**Mean nearest-neighbour distance of Pd2Ge (P6_3/mmc) as a function of pressure**

Runs in Quantum ESPRESSO 7.5 with PBEsol are used to find the pressure at which the mean nearest-neighbour distance of Pd2Ge (P6_3/mmc) comes to 2.5478 Å, to within 0.0020 Å. Runs are possible only at 0, 2.5, 5, 7.5 and 10 GPa.

Starting at 7.5 GPa, the value comes out at 2.5372 Å.

So far the result is too low. It is known that pressure usually brings the atoms closer together. The search therefore moves to 2.5 GPa, which gives 2.5584 Å.

A straight line through the last two runs reaches the target at about 5.0 GPa. The nearest available setting, 5 GPa, gives 2.5474 Å.

This lies close enough to the target of 2.5478 Å, and the search stops after three runs.